### Solution: choosing among single layers by ionisation energy

The task is to find, among 11 single layers, a crystal whose ionisation energy is 8.4 eV to within 0.1 eV. The ionisation energy is computed with HSE06 in VASP 6.6.1, one crystal after another. Each crystal structure was first relaxed with r2SCAN+rVV10, and the calculations started from these geometries. Previous calculations have already given the band gap of all candidates, summarised below.

\begin{tabular}{lr}
\hline
candidate & band gap (eV) \\
\hline
MnPS3 & 2.0 \\
PbIF & 3.2 \\
GeBi2Te4 & 1.4 \\
PbSb2Te4 & 1.1 \\
TiGeO3 & 2.7 \\
PbBi2Te4 & 1.4 \\
PtSnSe4 & 1.6 \\
Ge2Bi2Se5 & 1.1 \\
WTe2 & 1.5 \\
Ge2TeSe & 1.3 \\
CrCl3 & 4.0 \\
\hline
\end{tabular}

Earlier results for single layers show that those with a larger band gap mostly have a higher ionisation energy. We use this to decide which candidate to try next. For GeBi2Te4, the first crystal we calculate, the ionisation energy is 5.5 eV. With the value too low, the next choice is CrCl3, which has a larger band gap of 4.0 eV and gives 8.5 eV. This is the crystal that meets the target of 8.4 eV, so the search is complete.